## Finding the biaxial strain in the (0001) plane at which Al3InAs4 (R3m) has the wanted density

The question for Al3InAs4 (R3m) is at which biaxial strain in the (0001) plane its density reaches 4.119 g/cm³, within 0.010 g/cm³. We answer it with PBE calculations in VASP 6.6.1. Only the settings -1.6, -0.8, 0, +0.8 and +1.6 % are available for runs.

The first run, at −1.6 %, gives 4.221 g/cm³. Our current value was too high. Physics helps here: stretching a crystal usually lowers its density. That fixes the side of the next setting, −0.8 %, and the run there gave 4.170 g/cm³. Taking a straight line through the last two runs, we expect the target near 0.00 %. The run at 0 %, the nearest setting available, gives 4.120 g/cm³. The value is within the tolerance, and we stopped the search at this point, after three runs in total.